**Finding the biaxial strain in the (100) plane that gives GeSnO4 (P2_1/c) a chosen density**

The aim is to find the biaxial strain in the (100) plane at which GeSnO4 (P2_1/c) has a density of 6.66 g/cm³, within 0.01 g/cm³. The runs were made with rigid-ion Morse in LAMMPS. For this question the available settings are -1.5, -0.75, 0, +0.75 and +1.5 %. No other values can be computed.

At −0.75 %, the first run yields 6.72 g/cm³.

Here the value is too high, and stretching a crystal usually lowers its density. This points to 0 % as the next setting, which yields 6.66 g/cm³.

The target, 6.66 g/cm³, is reached within the tolerance, so the search ends.